It is to be determined at which biaxial strain in the (010) plane the band gap of WMoTe2SeS (Pmn2_1) is 0.572 eV, with a tolerance of 0.008 eV. PBE+D3(BJ) calculations in GPAW 26.7.0 are used for this. The choice of setting is confined to 0, +1.2, +2.4 and +3.6 %, as runs cannot be performed anywhere else.

A first run was made at 0 %, giving 0.590 eV. As the value from the first run, made at the edge of the available settings, was too high, only settings on one side are left to be considered. The run with +2.4 % gives 0.443 eV. Since the target falls between the values at 0 % and +2.4 %, a run at +1.2 %, between the two, was made and gave 0.570 eV. The tolerance is met, so the search is ended here. Interpolation between the runs places the exact value of 0.572 eV at about +1.08 %.